# Dependence of the uniaxial stress of CaLa2TiO6 (P2_1/c) on the strain along [010] under uniaxial stress

The question is at which strain along [010] under uniaxial stress the uniaxial stress of CaLa2TiO6 (P2_1/c) reaches -2.251 GPa, within 0.200 GPa. Calculations with PBEsol in VASP provide the answer. Only the settings -1.5, -0.75, +0.75 and +1.5 % can be examined, as the runs are restricted to these values.

The first calculation, at -0.75 %, gives -1.115 GPa.

Because more stretching needs more tensile stress, a result that is too high points to the side of the range where -1.5 % lies, and the run at that setting gave -2.179 GPa.

This lies within the tolerance, and the search ended there.